The target is a longitudinal speed of sound of 5.41 km/s, within 0.06 km/s, and the candidates are 12 crystals that contain nickel. Calculations with MACE-MPA-0+D3(BJ) in MACE are run for one candidate after another.

Previous calculations have determined the mean nearest-neighbour distance of each candidate. These values are collected in the table below.

| candidate | structure | mean nearest-neighbour distance (Å) |
|---|---|---|
| TiNiGe | half-Heusler | 2.4229 |
| TiNiSn | half-Heusler | 2.5465 |
| ZrTi3Ni4Ge4 | P-43m | 2.4252 |
| ZrNiSn | half-Heusler | 2.6355 |
| Ti4Ni4SiGe3 | P-43m | 2.4038 |
| Zr3TiNi4Ge4 | P-43m | 2.4744 |
| Ti4Ni4Si3Ge | P-43m | 2.3849 |
| TiNiSi | half-Heusler | 2.3834 |
| NiRuSi2 | P2_1 | 2.3416 |
| CsRbNi2Cl6 | P-6m2 | 2.6316 |
| ZrNiGe | half-Heusler | 2.5290 |
| ZrTiNi2Ge2 | P-4m2 | 2.4585 |

Among crystals that contain nickel, a larger mean nearest-neighbour distance has mostly gone with a lower longitudinal speed of sound in earlier results. This trend guides the choice of candidates.

The search begins with CsRbNi2Cl6, which gives 3.23 km/s. Because the value is too low, the search turns to TiNiGe, which has a smaller mean nearest-neighbour distance (2.4229 Å). The calculation gives 5.98 km/s. From the last two points, a straight line predicts a mean nearest-neighbour distance of roughly 2.4662 Å. The nearest remaining crystal is ZrTiNi2Ge2, with 2.4585 Å. It yields 5.99 km/s. The result for ZrTiNi2Ge2 moved away from the target, against the rule of thumb, so the mean nearest-neighbour distance is not all that decides the outcome. The search continues. Since the value is too high, a candidate with a larger mean nearest-neighbour distance is chosen next. This is TiNiSn, whose mean nearest-neighbour distance is 2.5465 Å, and its result is 5.42 km/s. With this result inside the tolerance, the crystal is identified, and the workflow stops after four runs.